Our question: among 8 sheets that contain molybdenum, which one has an ionisation energy of 8.9 eV, to within 0.1 eV? Each candidate is calculated separately with LAK in VASP 6.6.1.

Here is the mean nearest-neighbour distance for each candidate, as found in earlier calculations.

| candidate | mean nearest-neighbour distance (Å) |
|---|---|
| W3MoO8 | 2.0420 |
| MoTeSe | 2.6206 |
| W3MoS8 | 2.4168 |
| MoSe2 | 2.5554 |
| MoTe2 | 2.7546 |
| MoO3 | 1.7602 |
| W3MoSe8 | 2.5458 |
| W3MoTe8 | 2.7458 |

When we look at earlier results for sheets that contain molybdenum, a larger mean nearest-neighbour distance tends to go with a lower ionisation energy. That gives us a sensible way to choose. The first candidate is MoSe2, and its ionisation energy comes out as 5.6 eV. The result is below the target. Following the rule of thumb, we move to a smaller mean nearest-neighbour distance and choose MoO3 (1.7602 Å), which gives 8.9 eV. This is within the tolerance of the target, so this crystal is the one we were looking for.